AlInP2 (P-4m2): strain along [001] under uniaxial stress required for a specified band gap

The band gap of AlInP2 (P-4m2) depends on the strain along [001] under uniaxial stress, and HSE06@PBE runs in GPAW 26.7.0 are used to find where it reaches 2.201 eV, within 0.005 eV. The crystal structures were relaxed beforehand with a different method, PBEsol. Runs are available only at the following settings: 0, +0.8, +1.6 and +2.4 %.

At +0.8 %, the first run yields 2.232 eV. The value is above the target, and the direction is not yet known. A second run is made at +1.6 %, giving 2.199 eV. This is within the tolerance of the target, and the search ends after two runs. By interpolation, the setting for exactly 2.201 eV is about +1.552 %.